The task is to determine the strain along [001] under uniaxial stress at which the mean nearest-neighbour distance of BaCaTi2O6 (P4/mmm) reaches 2.1231 Å, within 0.0009 Å. This is addressed by calculations with PBE in the unnamed code. Calculations are available only at the following settings: -2, -1, 0, +1 and +2 %.

A first calculation at 0 % yields 2.1358 Å. At this stage the result is too high. It is known that stretching a crystal usually moves its atoms apart. The search therefore moves to −2 %, where the value is 2.1229 Å.

The result agrees with the target of 2.1231 Å within the tolerance, so no further runs are needed. Interpolated between the runs, the setting for exactly 2.1231 Å is about −1.97 %.